## Determination of the strain along [001] under uniaxial stress at which TiAlIrRu (P4mm) attains a specified minimum optical phonon frequency

At what strain along [001] under uniaxial stress does the minimum optical phonon frequency of TiAlIrRu (P4mm) reach 122.4 cm⁻¹, within 0.4 cm⁻¹? Calculations with PET-MAD-S 1.6 in UPET are used to answer this. Results can be obtained at -1.5, 0, +1.5 and +3 % and at no other setting.

At -1.5 %, the starting point, the result is 130.7 cm⁻¹. At the extreme setting used first, the value was too high. This leaves only the settings on one side to be tried. The run at +1.5 % gives 125.9 cm⁻¹. A linear estimate from the last two results places the target near +3.7 %. The closest setting that can be used is +3 %, which yields 122.6 cm⁻¹. The result meets the target within the tolerance, and the search stops here, after three runs.

The following table gives every run, in the sequence in which it was performed.

```
strain (%)  min. optical phonon at Γ (cm⁻¹)
-1.5                                  130.7
1.5                                   125.9
3                                     122.6
```